For MgZrTiO5 (Cmc2_1), we look for the pressure at which the lattice parameter a equals 3.8167 Å to within 0.0020 Å. Each run uses PBEsol in the unnamed code. The setting can take the values 0, 2, 4 and 8 GPa, and runs at intermediate settings are not possible.

The first run, at 0 GPa, gives 3.8637 Å. The value so far is too high. Since pressure usually shortens the lattice parameters, the next run moves to 2 GPa. It gives 3.8498 Å.

A straight line through the last two runs reaches the target at about 6.8 GPa. The nearest available setting is 8 GPa, which gives 3.8162 Å. This is within the tolerance, so the search stops here.

All runs so far are collected below in the order they were carried out.

| pressure (GPa) | a (Å) |
|---|---|
| 0 | 3.8637 |
| 2 | 3.8498 |
| 8 | 3.8162 |